Tuning the lattice parameter a of HfNi4As2 (P4_2/mnm) by share of As replaced by P

The target is a lattice parameter a of 6.9923 Å for HfNi4As2 (P4_2/mnm), within 0.0060 Å. We calculate with r2SCAN in VASP to locate the share of As replaced by P that gives it. Runs are available at 0, 25, 50, 75 and 100 % and at no other setting.

At 25 %, the first calculation yields 6.9770 Å.
Too low so far. Lacking a direction from a single run, we calculate at 50 % and obtain 6.9509 Å.
A straight line through the last two runs reaches the target at about 10 %. The nearest available setting, 0 %, gives 6.9921 Å.
With this the search reaches 6.9923 Å within the tolerance and stops.